**Locating the pressure at which GaCuO2 (R-3m) attains a given elastic constant C13**

The aim here is to find the pressure for which GaCuO2 (R-3m) has an elastic constant C13 of 144 GPa, within 4 GPa, using PBEsol calculations in VASP. Runs are limited to 0, 5, 10, 15 and 20 GPa, and no intermediate settings are available.

We begin at 0 GPa, which gives 107 GPa.
A value that is too low at the outermost setting leaves only one direction for the search. The next run therefore used 5 GPa, and the value obtained was 125 GPa.
A straight line through the last two runs reaches the target at about 10.3 GPa. The nearest available setting is 10 GPa, which gives 143 GPa.
This agrees with the target of 144 GPa within the tolerance, and the search ends after three runs.